I ask at which pressure the minimum direct gap of GaP (zinc blende) reaches 2.417 eV, within 0.030 eV, and answer it with WC calculations in FLEUR. The structures used here had been relaxed beforehand with PBEsol, not with the method of the calculations themselves. Calculations can be done at 0, 2, 4 and 8 GPa and at no other settings.

The first run, at 0 GPa, gives 1.774 eV. The first run used a setting at one end of the available range, and its result was too low. Only the settings on one side of it are left, so I run 4 GPa next. It gives 2.128 eV. A straight line through the last two runs reaches the target at about 7.3 GPa. The nearest setting available is 8 GPa, which gives 2.433 eV. The result falls inside the tolerance, and I stop the search at this point.